**Dependence of the band gap of Ba2TiSnO6 (Fm-3m) on the pressure and choice of a working point**

We look for the pressure that brings the band gap of Ba2TiSnO6 (Fm-3m) to 3.417 eV within 0.020 eV, calculating with r2SCAN in GPAW 26.7.0. Within this protocol, a run can be made at each of 0, 3, 6 and 9 GPa, and at no setting outside this list.

At 6 GPa, the starting point, the calculation gives 3.527 eV. This is too high. One run does not show which way to move, so a second run is made at 9 GPa. It gives 3.597 eV. From the last two results a linear estimate of 1.3 GPa follows. The nearest available setting to this is 0 GPa, which gives 3.374 eV. Assuming a straight-line dependence through the last two runs, the target would be met at about 1.7 GPa. At 3 GPa, the nearest available setting, the result is 3.453 eV. The target of 3.417 eV lies between the results for 0 GPa and 3 GPa, which are neighbouring settings, but neither result is within the tolerance. The closest is 3 GPa, with 3.453 eV. A straight line between the two results reaches the target at about 1.6 GPa.

For reference, every run from the steps above is collected here in the order it was made.

```
pressure (GPa)  band gap (eV)
6                       3.527
9                       3.597
0                       3.374
3                       3.453
```